# Finding the biaxial strain in the (0001) plane at which Al2O3 (R-3c) reaches a target strain normal to the plane

For Al2O3 (R-3c), where does the strain normal to the plane hit 0.36 %, to within 0.08 %, as we vary the biaxial strain in the (0001) plane? We find out with PET-OMat-S in UPET 0.3.1. Keep in mind, though, that runs are possible at -1.5, -0.75, +0.75 and +1.5 % and nowhere in between.

Beginning at +1.5 %, the result is -0.74 %. What we have so far is too low. Physics helps here: a crystal that is stretched in a plane usually gets thinner across it. Following that, the next setting is +0.75 %, and it gives -0.37 %. Drawing a straight line through the last two points puts the target near -0.73 %, so we go to -0.75 %, the closest available setting, and get 0.38 %. That result is within the tolerance, and the search ends.